Among 14 crystals of three elements, the one with a band gap of 3.210 eV, within 0.100 eV, is sought. The band gap is calculated for one candidate at a time, with LDA in GPAW. For the structures, an earlier relaxation with PBE was used. The mean atomic mass is already known for each candidate. It is listed below.

```
candidate,mean atomic mass (u)
TiMoN2 (P-6m2),43.0
Mg3ZnO4 (P-6m2),25.3
AlAgSe2 (I-42d),73.2
Ba3HfO5 (I4/mcm),74.5
Si3SnO8 (Immm),27.6
Cs5Sr2As3 (I4/mmm),106.5
CaCN2 (R-3m),20.0
MgTi2O5 (Cmcm),25.0
Ti2P4Te (P-6m2),49.6
ScCo3B2 (P6/mmm),40.6
CuInS2 (P6_3/mmc),60.6
Zr5SnN8 (R-3m),49.1
Ti4Si3Ge (Pmmm),43.5
Cs6AsP (P-6m2),112.9
```

It has been found for crystals of three elements that, where the mean atomic mass is higher, the band gap is mostly smaller. This guides the search.

First, AlAgSe2 is calculated. The result is 0.871 eV. The value is too low. The next candidate, CaCN2, has a lower mean atomic mass (20.0 u). For it, 3.260 eV is obtained. The crystal sought has therefore been found.